At which biaxial strain in its plane does the ionisation energy of Ge2SeS (single layer) reach 4.94 eV, within 0.03 eV? I answer this with revTPSS calculations in VASP 6.6.1. The geometries come from an earlier relaxation with PBE. Available settings: -2.4, -1.2, 0, +1.2 and +2.4 %. Calculations at other settings are not possible.

I start at 0 % and obtain 4.75 eV. That is too low, and one run does not show which way to go, so I try −1.2 %. It gives 4.61 eV.

A straight line through the last two runs reaches the target at about +1.6 %. The nearest available setting is +1.2 %, which gives 4.93 eV. This result lies within the tolerance of the target, and I stop after three runs.